# Target volume per atom across crystals of space group I4/m

Among 10 crystals of space group I4/m, one with a volume per atom of 18.4 Å³, within 0.4 Å³, is sought. Each candidate gets a separate PBE calculation in the unnamed code. The candidates and their known mean atomic masses:

```
candidate,mean atomic mass (u)
Sr2NiMoO6,42.6
Fe4Co,56.5
PbTiO3,60.6
Lu2ScTiO6,53.9
B2Te5,94.2
Ca2ScVO6,27.2
Ba2CaMoO6,50.7
Ti5Se4,61.7
Mg2ZrTiO6,28.4
Sr2MgReS6,57.8
```

Among crystals of space group I4/m, earlier results link a higher mean atomic mass to a larger volume per atom in most cases. The search uses this.

1. The search starts with Ba2CaMoO6, which gives 15.1 Å³.
2. A higher mean atomic mass should raise the result, so Ti5Se4 (61.7 u) follows and gives 18.3 Å³.

This crystal fits the target, and no further candidates are needed.